Our question is at what biaxial strain in the (001) plane the density of Nb3Ni4WSi4 (Pm) reaches 8.681 g/cm³, allowing a tolerance of 0.010 g/cm³. To answer it, we run calculations with PBEsol in VASP 6.6.1. Only -2.4, -1.6, -0.8 and 0 % are available as settings for the runs, and any answer must be chosen from among them.

We begin with a first run at 0 %, which gives 8.602 g/cm³. With a value that is too low, we can use what physics tells us to pick the next setting. In this case stretching a crystal usually lowers its density, which points toward -1.6 %, and that setting gives 8.747 g/cm³. A linear estimate from the last two runs points to roughly -0.87 %. The nearest setting we can use is -0.8 %, which gives 8.675 g/cm³. That result is close enough to the target, 8.681 g/cm³, and the search ends after three runs.